## Search over pressure for the target volume per atom of H10C14SNO (P2_1/c)

The goal is the pressure that brings the volume per atom of H10C14SNO (P2_1/c) to 9.215 Å³, with a tolerance of 0.040 Å³. The runs use rVV10 in VASP. For this question, the workflow performs runs at 0, 0.5, 1, 1.5 and 2 GPa and at no intermediate setting.

The search begins at 0 GPa, with a result of 9.705 Å³.

The current result is too high, and pressure lowers the volume per atom. The next run therefore uses 1 GPa and yields 9.202 Å³. This value falls within the tolerance, and the search concludes.